# K2BrCl (P4/mmm): reaching a target minimum optical phonon frequency by varying the pressure

For K2BrCl (P4/mmm), the task is to find the pressure at which the minimum optical phonon frequency comes to 37.4 cm⁻¹, give or take 0.6 cm⁻¹. The runs were done with PBE in Quantum ESPRESSO 7.5. One thing to be aware of is that the setting cannot be varied freely. Runs are possible at 0, 1.5, 3 and 4.5 GPa and at no other values.

At 0 GPa, the starting point, the result is 49.4 cm⁻¹.

Starting at an extreme setting has a useful consequence here: the value was too high, so every remaining candidate lies on the same side. The next run used 3 GPa and returned 41.8 cm⁻¹.

A straight line through the last two runs reaches the target at about 4.7 GPa. The nearest setting available is 4.5 GPa, which gives 37.1 cm⁻¹.

This is close enough to the target of 37.4 cm⁻¹, and the search ends after three runs.